To identify which of 11 crystals of two elements reaches a mean nearest-neighbour distance of 2.37 Å within 0.03 Å, the mean nearest-neighbour distance is calculated candidate by candidate with rVV10 as implemented in the unnamed code.

The table below lists the known mean atomic mass of each candidate.

| candidate | structure | mean atomic mass (u) |
|---|---|---|
| SiC | zinc blende | 20.0 |
| IrTe2 | CdI2 type | 149.1 |
| AlCl3 | R-3 | 33.3 |
| WSe2 | R3m | 113.9 |
| InSe | P6_3/mmc | 96.9 |
| CS2 | Pa-3 | 25.4 |
| ZrSe2 | I4_1/amd | 83.1 |
| Ge3Sn | P-4m2 | 84.1 |
| PdSe2 | P2_1/c | 88.1 |
| MgI2 | CdI2 type | 92.7 |
| HfS3 | P2_1/m | 68.7 |

Earlier results indicate that, within crystals of two elements, the mean nearest-neighbour distance mostly rises with the mean atomic mass: those with a higher mean atomic mass have a larger mean nearest-neighbour distance. The search was directed on this basis.

1. Calculation of WSe2 as the first candidate yields 2.57 Å.
2. To lower the result, a crystal with a lower mean atomic mass is selected: MgI2 (92.7 u). Its calculation yields 2.95 Å.
3. The result for MgI2 moved away from the target, contrary to the rule of thumb, so the mean atomic mass alone does not decide the outcome. The search is nevertheless continued. To lower the result, a crystal with a lower mean atomic mass is selected: CS2 (25.4 u). Its calculation yields 1.56 Å.
4. The last two results, joined by a straight line, indicate a mean atomic mass of approximately 64.6 u. The candidate closest to this, HfS3 (68.7 u), gives 2.36 Å.

This crystal is therefore the one that was sought, and the search was concluded after four runs.